# Tuning the density of NbW2MoSe8 (Pmm2) by strain along [001] under uniaxial stress

We want to find the strain along [001] under uniaxial stress at which NbW2MoSe8 (Pmm2) has a density of 8.26 g/cm³, to within 0.01 g/cm³. The calculations are done with PBE+D3(BJ) in GPAW. For this question, only the settings -3.6, -2.4, -1.2 and 0 % are open to us in the runs.

At 0 %, the first calculation gives 8.22 g/cm³.

Known from physics: stretching a crystal usually lowers its density. With the current value too low, the search moves to −1.2 % and obtains 8.28 g/cm³. No available setting meets the tolerance. The target of 8.26 g/cm³ falls between the results for the neighbouring settings −1.2 % and 0 %, yet both miss it by too much. Closest is −1.2 %, which gave 8.28 g/cm³. Interpolating linearly between the two results, the target would be reached at about −0.8 %.